This search looks for the share of Ga replaced by Al at which the lattice parameter b of Ga3InSbAs3 (Cm) comes to 4.2181 Å, within 0.0010 Å. Each run uses MACE-MPA-0 in MACE 0.3.16. Only the values 0, 33.3, 66.7 and 100 % can be sampled in the calculations.

The first run, at 100 %, gives 4.1978 Å. Run one used the outermost setting, and the value came out too low. The remaining settings are all on one side. The search moved to 66.7 %. This run gave 4.2041 Å. The last step went the right way but not far enough. The next run is at 0 %, further on, and gives 4.2186 Å. This meets the target of 4.2181 Å within the tolerance. The search ends. The runs, interpolated, place an exact 4.2181 Å at about 2.3 %.

The table below lists all runs in the order in which they were made.

```
share replaced (%)   b (Å)
100                 4.1978
66.7                4.2041
0                   4.2186
```